The aim here is a mean nearest-neighbour distance of 2.6694 Å for Zn3CdTe4 (P3m1), accurate to 0.0007 Å, and the setting to vary is the strain along [0001] under uniaxial stress. All runs use Stillinger-Weber in LAMMPS 22 Jul 2025. The calculations are limited to a fixed set of settings, namely 0, +0.5, +1 and +1.5 %, and no values in between are available.

We begin at 0 % and obtain 2.6557 Å. The value so far is too low. Since stretching a crystal usually moves its atoms apart, the next setting should lie on the side this indicates, and so we take +1 %, which gives 2.6649 Å. A straight line through the last two runs reaches the target at about +1.49 %. The nearest available setting is +1.5 %, and it gives 2.6696 Å. This meets the target: at +1.5 % the value is 2.6696 Å, after three runs in all.

The following table gathers the runs from the preceding steps, kept in their original order.

| strain (%) | mean nearest-neighbour distance (Å) |
|---|---|
| 0 | 2.6557 |
| 1 | 2.6649 |
| 1.5 | 2.6696 |